I wanted to know at which biaxial strain in its plane the minimum direct gap of HfSe2 (single layer) would come to 1.439 eV, within 0.005 eV. This was worked out with PBEsol calculations in ABINIT. Calculations could be done only for the settings 0, +1, +2 and +4 %, and no values between or beyond these were available.

I started at 0 %, which gave 1.411 eV. Since the first run had been at the end of the available settings and its value was too low, the remaining candidates all lay on one side. Running +1 % next gave 1.442 eV. Since this lay within the tolerance, no further runs were needed, and two runs had been made in total.